For AlGa2In2Sb5 (C222_1), the share of Ga replaced by B required for a mean nearest-neighbour distance of 2.4676 Å within 0.0050 Å is located by successive PBEsol runs in VASP. Calculations are available only at the following settings: 0, 25, 50, 75 and 100 %.

The search starts at 0 %, giving 2.6964 Å. An extreme setting was tried first. Its result was too high, which leaves only the settings on one side of it. Of these, 25 % is run next and gives 2.6068 Å. From a straight line through the last two runs, the target lies at about 64 %. The run at 75 %, the closest available setting, gives 2.4702 Å. This agrees with the target within the tolerance. The search ends after three runs.